Goal: find the biaxial strain in the (001) plane at which TaNbO5 (Pmn2_1) has an in-plane stress of 4.2 GPa (±0.9 GPa). All runs used PBEsol in VASP. Runs are only available at -3, -1.5, +1.5 and +3 %.

First run at -3 %, result -10.5 GPa. More stretching needs more tensile stress. With the current value too low, that points to +1.5 %, and the run there gives 4.1 GPa. This is within the tolerance, and the search is done.